**Searching crystals that contain gallium for a target band gap**

Among 13 crystals that contain gallium, one with a band gap of 2.38 eV is sought. The tolerance is 0.10 eV. Candidates are calculated one after the other with RPBE in GPAW. Relaxation of the structures was done first, with PBE. The mean atomic mass of every candidate is already known. It is listed below.

| candidate | structure | mean atomic mass (u) |
|---|---|---|
| Al3Ga2In3N8 | P3m1 | 42 |
| Sc3GaO6 | R3 | 30 |
| Al4GaAs5 | I-4 | 55 |
| Al3Ga5N8 | Cm | 34 |
| HfGa | WC type | 124 |
| Hf4AlGa | I422 | 135 |
| AlGaO3 | Cm | 29 |
| GaAs | zinc blende | 72 |
| Lu3GaO6 | R3 | 69 |
| GaInSb2 | P-4m2 | 107 |
| Ga4Sb3P | P-43m | 84 |
| GaCuPCl | R3m | 50 |
| Ga2Ni3Ag3 | Pmmm | 80 |

Earlier results for crystals that contain gallium show a trend. Those with a higher mean atomic mass mostly have a smaller band gap. This guides the choice. The rule applies only to crystals that contain gallium.

The search starts with HfGa. The result is 0.00 eV.

This lies below the target. The search moves to a lower mean atomic mass. The candidate is Lu3GaO6 (69 u), and it gives 3.74 eV.

The last two results define a straight line. It reaches the target at a mean atomic mass of roughly 89 u. Ga4Sb3P, at 84 u, is the nearest remaining crystal. It yields 0.00 eV.

Linear estimate: the target lies at a mean atomic mass of about 74 u. Among those left, GaAs is closest, with 72 u. It gives 0.33 eV.

No crystal was found. By the guiding rule, the mean atomic mass should lie between 69 u and 72 u. None of the remaining candidates has a mean atomic mass in that window. The nearest value was 3.74 eV, for Lu3GaO6. The target was 2.38 eV.